### Screening of films with (110) faces that contain antimony for a specified surface energy

We sought to identify which of 11 films with (110) faces that contain antimony has a surface energy of 0.350 J/m², to within 0.030 J/m², by calculating the surface energy of one candidate at a time with PET-MAD-S 1.6 in UPET 0.3.1.

The mean nearest-neighbour distance of each candidate, as obtained in earlier calculations, appears in the table below.

```
candidate,crystal structure,film,mean nearest-neighbour distance (Å)
GaSb(110),zinc blende,13.2 Å,2.644
BaZnPdSb2(110),P4/nmm,4.8 Å,2.824
Ba2AgSb(110),Heusler,8.9 Å,3.551
InAu3Sb2(110),I4/mmm,8.4 Å,2.769
InSb(110),zinc blende,9.2 Å,2.816
ZnSnSb2(110),I-42d,6.7 Å,2.672
YPtSb(110),half-Heusler,13.8 Å,2.785
CoSbO4(110),Imma,8.4 Å,1.902
BSb(110),zinc blende,5.6 Å,2.219
K3Sb(110),Fm-3m,8.9 Å,3.489
Na2Mg2SbAs(110),Pmma,9.0 Å,2.770
```

The selection relied on a trend seen in earlier results for films with (110) faces that contain antimony, in which a larger mean nearest-neighbour distance usually accompanies a lower surface energy. We began with InSb(110), for which the surface energy was calculated to be 0.464 J/m². The result lies above the target. The next candidate, BaZnPdSb2(110), has a larger mean nearest-neighbour distance (2.824 Å) and gave 0.616 J/m². The calculation for BaZnPdSb2(110) moved the result in the wrong direction, showing that other factors besides the mean nearest-neighbour distance play a part. The search went on. To lower the value, a candidate with a larger mean nearest-neighbour distance was selected. K3Sb(110), with 3.489 Å, gave 0.324 J/m². As the value lies within the tolerance, this is the crystal sought, found after three runs.